Among 11 crystals that contain caesium, one with a mean nearest-neighbour distance of 2.671 Å is sought. The tolerance is 0.030 Å. Calculations use PBEsol in VASP and cover one candidate per run.

Known mean atomic masses of the candidates:

\begin{tabular}{lr}
\hline
candidate & mean atomic mass (u) \\
\hline
Cs2TeI3Cl3 (R3m) & 98 \\
Cs2YCuBr6 (Fm-3m) & 90 \\
Cs2Cd2Br3F3 (R-3m) & 79 \\
CsGe (Cmcm) & 103 \\
Cs2Cd2I5Br (I4/mmm) & 121 \\
CsRbOs4O12 (I-4m2) & 65 \\
Cs3P2Br4Cl5 (P1) & 68 \\
CsBi (P4/mmm) & 171 \\
Cs2InAgBr5Cl (I4mm) & 92 \\
CsRbZrI6 (F-43m) & 119 \\
CsK2P (Heusler) & 61 \\
\hline
\end{tabular}

Guide for the search: earlier results for crystals that contain caesium. In these, the mean nearest-neighbour distance is mostly larger where the mean atomic mass is higher.

The search starts with CsRbOs4O12. The calculated mean nearest-neighbour distance is 2.036 Å. The last result is too low. A crystal with a higher mean atomic mass is next. This is CsRbZrI6, with a mean atomic mass of 119 u. It gives 3.116 Å. Linear estimate: mean atomic mass of about 97 u. Nearest remaining candidate: Cs2TeI3Cl3, at 98 u. Result: 2.957 Å. The last result is too high. A crystal with a lower mean atomic mass is next. This is Cs2Cd2Br3F3, with a mean atomic mass of 79 u. It gives 2.679 Å. This is the crystal looked for. The search concludes.